Finding a crystal with a chosen effective electron mass among crystals of 5 elements

There are 9 crystals of 5 elements to choose from. We look for one with an effective electron mass of 0.66 mₑ, within 0.02 mₑ. The effective electron mass is calculated with PBE in the unnamed code, one candidate at a time.

We start from known values. The table shows the minimum direct gap of each candidate, taken from earlier calculations.

| candidate | minimum direct gap (eV) |
|---|---|
| BaSrHfTiO6 (F-43m) | 2.482 |
| BaSrZrHfO6 (Pmmm) | 3.489 |
| Zn3HgTe2SeS (Cm) | 0.337 |
| SrZrSnPbO6 (I-4) | 3.302 |
| Y2Sc2AlIn3N8 (P2) | 1.102 |
| Y2AlGa2InN6 (P1) | 2.201 |
| NaLaTi4Pb2O12 (P-42m) | 1.835 |
| BaNaLaTeO6 (F-43m) | 2.799 |
| In2Tl2IBr2Cl (P4mm) | 1.553 |

Earlier results for crystals of 5 elements show a trend. Those with a larger minimum direct gap mostly have a larger effective electron mass. We use this to choose the next candidate. The first calculation is for Zn3HgTe2SeS. It gives 0.05 mₑ. We are below the target. Next is In2Tl2IBr2Cl, with a larger minimum direct gap of 1.553 eV. Its result is 0.20 mₑ. The last result is too low. We therefore try Y2AlGa2InN6, whose minimum direct gap of 2.201 eV is larger. This gives 0.35 mₑ. The result is below the target. The next candidate should have a larger minimum direct gap. We take BaSrHfTiO6, whose minimum direct gap is 2.482 eV. It gives 0.66 mₑ. This is the crystal we were looking for. The search stops here.